**Selecting among films that contain tin a crystal with a prescribed ionisation energy**

From 12 films that contain tin, a crystal is to be identified whose ionisation energy is 8.6 eV, within 0.2 eV. The ionisation energy is obtained one candidate at a time from HSE03 calculations in VASP. The structures entering these calculations were taken from an earlier relaxation with PBEsol. The values of band gap from earlier calculations are collected in the following table.

| candidate | crystal structure | film | band gap (eV) |
|---|---|---|---|
| Ge2SnSe2S(11-20) | P3m1 | 4.0 Å | 1.4 |
| Ge2SnTe3(010) | Cm | 6.4 Å | 0.7 |
| SnSiO4(100) | P-42_1m | 8.9 Å | 3.4 |
| Si3Ge2Sn(11-20) | P3m1 | 6.0 Å, H-capped | 1.9 |
| MgTi2SnO6(0001) | – | 9 Å, Sn at the surface | 3.8 |
| Cd2SnPb2S5(11-20) | R3m | 8.0 Å | 1.8 |
| TiSnS4(110) | Imma | 5.0 Å | 1.4 |
| GeSnO4(010) | P2_1/c | 9.3 Å | 3.1 |
| ZnSnSb2(110) | I-42d | 8.9 Å | 0.4 |
| SnS(010) | Pnma | 6.0 Å | 0.9 |
| TiSnO4(100) | I-4m2 | 3.8 Å | 4.2 |
| GeSnTeSe(11-20) | R3m | 4.2 Å | 1.1 |

Since earlier results for films that contain tin show that a larger band gap mostly accompanies a higher ionisation energy, this relation serves as a guide in choosing among the candidates.

The search begins with Si3Ge2Sn(11-20). Its ionisation energy is calculated to be 5.0 eV. Since the value is too low, a candidate with a larger band gap is chosen, namely TiSnO4(100) (4.2 eV). The calculation gives 8.6 eV. The calculation for TiSnO4(100) gives 8.6 eV, which lies within the tolerance. The search therefore ends after two runs.